We searched for the biaxial strain in the (110) plane that brings the minimum direct gap of Sr2HfTiO6 (I4/m) to 2.507 eV within 0.009 eV, using LDA in VASP. These calculations use structures relaxed with PBEsol. Runs are available only at 0, +1, +2 and +3 %.

The run at 0 % comes first and gives 2.697 eV.

With the first run at an extreme setting and its value too high, the search can only continue to one side. +1 % gives 2.640 eV.

From a straight line through the last two runs, the estimate is +3.3 %. The run at +3 %, nearest to it, gives 2.513 eV.

That matches 2.507 eV within tolerance, so the search stops here, after three runs.